# Screening crystals of four elements by effective hole mass

We search 9 crystals of four elements for an effective hole mass of 1.31 mₑ within 0.05 mₑ, calculating each candidate separately with PBEsol+D3 in GPAW.

Earlier calculations give the minimum direct gap of each candidate, listed below.

```
candidate,structure,minimum direct gap (eV)
KAuSeO6,P312,1.49
LiSe2ClO2,Imm2,0.96
AlGa2As2P,Imm2,1.35
AlGaAsP,R3m,1.25
ZnBeSi2As4,I-42m,0.60
AlIn2Sb2P,I-4m2,0.33
LiS2ClO2,Imm2,2.15
AlGaSbAs,R3m,0.48
Al2GaAs2P,P3m1,1.46
```

Earlier results for crystals of four elements show that those with a larger minimum direct gap mostly have a larger effective hole mass. This guides the choice among the candidates.

AlGaAsP comes first and gives an effective hole mass of 0.23 mₑ. Since the value is too low, we move to a larger minimum direct gap and calculate LiS2ClO2 (2.15 eV), which yields 1.34 mₑ. This crystal reaches the target of 1.31 mₑ within the tolerance, and the search stops.